**Finding the strain along [0001] under uniaxial stress that gives Be3Cd3SeS5 (P3m1) a chosen band gap**

The strain along [0001] under uniaxial stress is varied for Be3Cd3SeS5 (P3m1). The aim is a band gap of 2.89 eV, with a tolerance of 0.02 eV. GPAW computes each run with GLLB-SC. All structures had been relaxed with r2SCAN before this step. Only the following settings can be computed: -1, 0, +1 and +2 %.

The search begins at 0 %. This gives 3.03 eV. The value lies above the target. The direction is not yet known. So we try +1 %, which gives 2.89 eV. The target of 2.89 eV is met within the tolerance. The search stops here.